Going through crystals that contain nitrogen to hit a chosen density

The question is which of 12 crystals that contain nitrogen reaches a density of 7.46 g/cm³, give or take 0.20 g/cm³. Each candidate gets its own MACE-MPA-0 calculation in MACE. The table below gives the mean atomic mass for all candidates, known in advance.

| candidate | structure | mean atomic mass (u) |
|---|---|---|
| NbRuN2 | P-6 | 55 |
| SiGe5N8 | Pm | 36 |
| AlNO4 | P3_121 | 17 |
| HfTi3N4 | Pm-3m | 47 |
| InNi3N | Pm-3m | 61 |
| ZrN | WC type | 53 |
| Al6PN5 | Cm | 22 |
| Y2Sc3N5 | I4/mmm | 38 |
| Zr4HfN5 | Immm | 61 |
| AlIn2N3 | P-3m1 | 50 |
| ZrHf2WN4 | P3m1 | 86 |
| Si3Sn3N8 | Pm | 39 |

So to pick the next candidate, we lean on what earlier results show for crystals that contain nitrogen: those with a higher mean atomic mass mostly have a higher density.

1. The first candidate is ZrHf2WN4, which gives 12.51 g/cm³.
2. Too high. Next is ZrN, whose mean atomic mass is lower at 53 u, and it gives 7.04 g/cm³.
3. Fitting a straight line through the last two results, we'd want a mean atomic mass of roughly 56 u. NbRuN2 comes closest among the rest at 55 u. It gives 8.38 g/cm³.

So here's where we ended up after three runs. Going by the results and the rule we searched with, the crystal we want should have a mean atomic mass between 53 u and 55 u. None of the candidates we haven't tried falls in that window, though. The closest we got was ZrN, at 7.04 g/cm³.